Which of 9 crystals that contain tungsten has a formation energy of -2.06 eV/atom, within 0.02 eV/atom? Candidates are calculated one at a time with PBE in GPAW.

The mean atomic mass is available for all candidates beforehand:

\begin{tabular}{lrr}
\hline
candidate & structure & mean atomic mass (u) \\
\hline
AlAgRuW & F-43m & 104.9 \\
Co6WMo & P-6m2 & 79.2 \\
VWB2 & Pmm2 & 64.1 \\
W2SiGe3 & Amm2 & 102.3 \\
Na3W5 & R32 & 123.5 \\
NbWC2 & R-3m & 75.2 \\
TaAgW2 & Cmm2 & 164.1 \\
VWO4 & I-4m2 & 49.8 \\
TaW2Si6 & C222 & 79.7 \\
\hline
\end{tabular}

In earlier results on crystals that contain tungsten, mean atomic masses and formation energies mostly rise together, a higher mean atomic mass going with a higher formation energy. The search relies on this.

Run 1: TaAgW2, giving 0.22 eV/atom. To lower the result, NbWC2 is tried, with a lower mean atomic mass of 75.2 u. It gives -0.24 eV/atom. This is too high, so the next candidate has a lower mean atomic mass: VWO4, with 49.8 u. It gives -2.05 eV/atom. This is the crystal being looked for. The search ends after three runs.